**Picking a crystal from the crystals of two elements by its density**

Target: a density of 12.35 g/cm³, within 0.50 g/cm³, among 11 crystals of two elements. Calculations are PBE in the unnamed code, one candidate per run. For each candidate I already have the mean atomic mass:

| candidate | structure | mean atomic mass (u) |
|---|---|---|
| PtGe | P4/mmm | 133.9 |
| Mg2I | P4/mmm | 58.5 |
| Si6P | Pm-3m | 28.5 |
| ReB | P4/mmm | 98.5 |
| SrB2 | Cmmm | 36.4 |
| Si3C | Cu3Au type | 24.1 |
| YRe3 | Cu3Au type | 161.9 |
| MoH3 | Fm-3m | 24.7 |
| Rb3N2 | P4/mmm | 56.9 |
| BP2 | P4/mmm | 24.3 |
| ScRe | Pmma | 115.6 |

For crystals of two elements, earlier results suggest that when the mean atomic mass is higher, the density is mostly higher as well. That guides my next pick.

Starting with ScRe, I get a density of 10.87 g/cm³. Too low. I moved to PtGe, whose mean atomic mass is higher (133.9 u), and got 12.27 g/cm³. That matches 12.35 g/cm³ within tolerance, so I have my crystal.